The question here is which of 9 crystals that contain arsenic has a net spin moment per atom of 0.608 μB, within 0.050 μB. We calculate the net spin moment per atom one candidate at a time with SCAN in VASP. One thing to keep in mind is that the structures were relaxed with PBEsol before these calculations were done.

We start from what earlier calculations tell us about the density of states near the Fermi level of each candidate:

| candidate | DOS within 0.2 eV of the Fermi level (states/eV per atom) |
|---|---|
| CrRuAs2 (Pmc2_1) | 0.5 |
| LaCrAsS (P4/nmm) | 0.2 |
| CrFeAsP (P3m1) | 0.4 |
| Fe2AsBr (R3m) | 0.7 |
| RbMn2AsSe (I-4m2) | 0.5 |
| CrCoAs2 (Pmc2_1) | 0.4 |
| SrCoAsO2 (P4/mmm) | 0.6 |
| LuCrAsS (P4/nmm) | 0.2 |
| KBaFe4As4 (C2/m) | 0.6 |

Earlier results for crystals that contain arsenic show that those with a higher density of states near the Fermi level mostly have a larger net spin moment per atom, and we use this to guide the choice.

Our first choice is RbMn2AsSe, and we get 1.825 μB. Too high. LaCrAsS, whose density of states near the Fermi level is 0.2 states/eV per atom, is lower in density of states near the Fermi level and gives 0.000 μB. This is below the target. The next crystal is CrFeAsP, whose density of states near the Fermi level of 0.4 states/eV per atom is higher. It gives 0.598 μB. This is the one, so we stop the search here.